We look for the biaxial strain in the plane normal to [111] that gives InP (zinc blende) a volume per atom of 25.42 Å³, within 0.06 Å³. Each run is a PBEsol calculation in the unnamed code. Runs were possible at a fixed set of settings only. These were -2.08, -1.67, 0, +0.42, +0.83 and +1.25 %.

The first run is at +0.42 %. It gives 25.54 Å³. The current value is too high. Here the physics helps, since stretching a crystal usually gives it more volume. The next setting is therefore 0 %. It gives 25.39 Å³. The value is within the tolerance. No further runs are needed. Exactly 25.42 Å³ would lie near +0.084 %, if we interpolate between the runs.